The question is at which biaxial strain in the (001) plane the mean nearest-neighbour distance of CuAg4PdSn2 (Pm) reaches 2.825 Å, within 0.002 Å. Calculations with PBEsol in the unnamed plane-wave code answer it. The set of accessible settings is limited to -1.5, -0.75, 0, +0.75 and +1.5 %.

The first run is made at 0 %. It gives 2.807 Å. Status: the value is too low. Known relation: stretching a crystal usually moves its atoms apart. Next setting: +1.5 %. Result: 2.824 Å. With 2.824 Å, the run at +1.5 % matches the target of 2.825 Å. No further runs are needed.